The task is to find the pressure at which the mean nearest-neighbour distance of RuP2 (Pnnm) reaches 2.2452 Å, within 0.0020 Å, using PBEsol calculations in ABINIT. Only the settings 0, 4, 8 and 12 GPa were available for the runs.

The search begins at 0 GPa, with a result of 2.2747 Å. So far the result is too high, and because pressure usually brings the atoms closer together, the search moves to 4 GPa. There the calculation gives 2.2601 Å.

Drawing a straight line through the last two results puts the target at about 8.1 GPa. Of the available settings, 8 GPa is nearest, and it gives 2.2465 Å. Here the target of 2.2452 Å is met within the tolerance, after three runs in total.